### Matching a wanted minimum direct gap among crystals of three elements

Here the question is which crystal among 13 crystals of three elements reaches a minimum direct gap of 6.613 eV, within 0.100 eV. We calculate the minimum direct gap candidate by candidate with LDA in Quantum ESPRESSO 7.5. All calculations start from structures that were relaxed with HSE06+D3 in a previous step.

For each candidate we already know the mean atomic mass, as listed below.

```json
[
  {"candidate": "H3CF (P2_1/c)", "mean atomic mass (u)": 6.81},
  {"candidate": "ScSiTe3 (P-31m)", "mean atomic mass (u)": 91.17},
  {"candidate": "NbInF8 (Amm2)", "mean atomic mass (u)": 35.97},
  {"candidate": "P2Te2Se (R-3m)", "mean atomic mass (u)": 79.22},
  {"candidate": "PbH3F (Pnma)", "mean atomic mass (u)": 45.84},
  {"candidate": "Cu2GeCl6 (R-3)", "mean atomic mass (u)": 45.82},
  {"candidate": "AlIn2Se3 (P1)", "mean atomic mass (u)": 82.26},
  {"candidate": "Bi2Te2Se (R-3m)", "mean atomic mass (u)": 150.43},
  {"candidate": "Sb2TeSe2 (R3m)", "mean atomic mass (u)": 105.81},
  {"candidate": "NbGaF8 (Cmmm)", "mean atomic mass (u)": 31.46},
  {"candidate": "ZrCu2Cl6 (R-3)", "mean atomic mass (u)": 47.89},
  {"candidate": "Cu2SnCl6 (R-3)", "mean atomic mass (u)": 50.94},
  {"candidate": "Ga2SeS (Cm)", "mean atomic mass (u)": 62.62}
]
```

Among crystals of three elements, earlier results show that the minimum direct gap is mostly smaller when the mean atomic mass is higher, which gives us a sensible order in which to test the candidates. The calculation for NbInF8, our first candidate, yields 3.882 eV. The result lies below the target. Following the rule of thumb, we pick a crystal whose mean atomic mass is lower, namely H3CF (6.81 u), and obtain 6.638 eV. So H3CF is the crystal we were looking for, with a value of 6.638 eV, found after two runs.